Among 9 crystals of space group I4/mmm, I looked for one with a mean nearest-neighbour distance of 2.148 Å to within 0.030 Å, running SevenNet-0 in SevenNet 0.13.0 on one candidate after the other.

The following list gives the mean atomic mass of each candidate, known in advance.

\begin{tabular}{lr}
\hline
candidate & mean atomic mass (u) \\
\hline
Ag5Hg4 & 149.08 \\
La2CuO4 & 57.91 \\
Mg6CdO7 & 26.45 \\
Ba4Hf2TiNbO12 & 61.95 \\
WSi2 & 80.00 \\
EuRu2Ge2 & 99.87 \\
Hf2TiC3 & 73.48 \\
Mn2CuO3 & 36.90 \\
Ta2Mo3 & 129.95 \\
\hline
\end{tabular}

Earlier results for crystals of space group I4/mmm show that those with a higher mean atomic mass mostly have a larger mean nearest-neighbour distance. That guides the choice of the next candidate.

1. The first candidate is Ag5Hg4, with a mean nearest-neighbour distance of 2.970 Å.
2. The last result lies above the target. Going to a lower mean atomic mass, the choice is La2CuO4 with 57.91 u, giving 2.137 Å.

With this result inside the tolerance, the search is complete after two runs.